This report covers a search among 10 crystals of space group P2_1/c for a formation energy of -3.098 eV/atom within 0.030 eV/atom. Each candidate is calculated separately with PBE in VASP. Values of mean atomic mass, available for all candidates, are given in the following table.

```
candidate  mean atomic mass (u)
HfCrFeSn2                   105
CsBSe3                       76
LaGaNi                       89
CsV2AuPt                    125
CaMgTe4                      96
LuScAl2O6                    37
PdBi                        158
Na2ZnTe2                     73
SrMgTe4                     104
BaMgTe4                     112
```

Among crystals of space group P2_1/c, a higher mean atomic mass has mostly gone with a higher formation energy in earlier results, and the search uses this to choose the next candidate.

The first candidate is LaGaNi. Its formation energy comes out as -0.586 eV/atom. The result is too high. LuScAl2O6, with a lower mean atomic mass (37 u), follows and gives -3.119 eV/atom. That matches the target of -3.098 eV/atom, so this crystal is the one sought. The search is complete after two runs.